A target strain normal to the plane of -1.663 % for PtSb (NiAs type), within 0.200 %, is approached by varying the biaxial strain in the (0001) plane, with each run computed using r2SCAN in VASP. Calculations were restricted to -2, -1, +1 and +2 %.

An initial run at +1 % yields -0.843 %. Because a crystal that is stretched in a plane usually gets thinner across it and the current value was too high, +2 % was chosen for the next run, giving -1.541 %. The result falls within the tolerance, and the search was terminated at this point.